We look for the biaxial strain in the (0001) plane that brings the strain normal to the plane of ZnCdTe2 (R3m) to 0.707 %, allowing a deviation of 0.100 %. The runs are PBE calculations carried out in the unnamed plane-wave code. Here the available settings are -2, -1, +1 and +2 %, and results exist for no others.

A first calculation at -2 % yields 1.369 %. We know that a crystal that is stretched in a plane usually gets thinner across it. With the value so far too high, this tells us to continue with +1 %, and that run yields -0.634 %.

A straight line through the last two runs reaches the target at about -1.0 %. The nearest available setting is -1 %, which gives 0.689 %. Since this lies within the tolerance of the target value, we stop here, having made three runs in total.